Finding the biaxial strain in the (010) plane for a set density in MnNiB2P2 (Pm)

The search varies the biaxial strain in the (010) plane until the density of MnNiB2P2 (Pm) matches 5.17 g/cm³ within 0.01 g/cm³, using PBEsol in the unnamed code. Only the settings -2.4, -1.2, 0, +1.2 and +2.4 % are available for this search.

The initial setting is +2.4 %, and the result is 5.03 g/cm³. The value so far is too low. Since stretching a crystal usually lowers its density, the search moves to +1.2 %, which gives 5.10 g/cm³. A straight line through the last two runs reaches the target at about 0.0 %. The nearest available setting is 0 %, and it gives 5.16 g/cm³. This lies within the tolerance, so the search stops here.